# Determination of the pressure at which ZnO (wurtzite) attains a given density

The question to be answered is at which pressure the density of ZnO (wurtzite) reaches 5.805 g/cm³, within 0.010 g/cm³. It is answered by calculations with PET-OMAD-S in UPET 0.3.1. Only a limited set of settings is available for the calculations, namely 0, 2, 4 and 8 GPa.

The search is begun at 0 GPa, where 5.721 g/cm³ is found.

It is known that pressure raises the density. With the current value too low, the setting is therefore moved to 2 GPa, and 5.800 g/cm³ is obtained.

Since this lies within the tolerance, no further run is needed.